Finding the share of Tl replaced by Ga at which TlS (I4/mcm) reaches a target density

For TlS (I4/mcm), the aim is to find the share of Tl replaced by Ga at which the density comes to 6.922 g/cm³, within 0.200 g/cm³, using MACE-MPA-0 calculations in MACE. Within this work, runs are possible at 0, 25, 50, 75 and 100 % and at no other settings.

With 100 % as the first setting, the result is 3.921 g/cm³. Because the opening run already used the outermost setting and came out too low, the search could move in one direction only. The next run used 50 %, with the result 5.673 g/cm³. From a straight line through the last two points, about 14 % should reach the target. Running at the nearest setting, 25 %, gives 6.475 g/cm³. The last two runs, joined by a straight line, place the target at about 11 %. At 0 %, the nearest setting to that, the result is 6.976 g/cm³. Since this result is close enough to the target of 6.922 g/cm³, the search ends.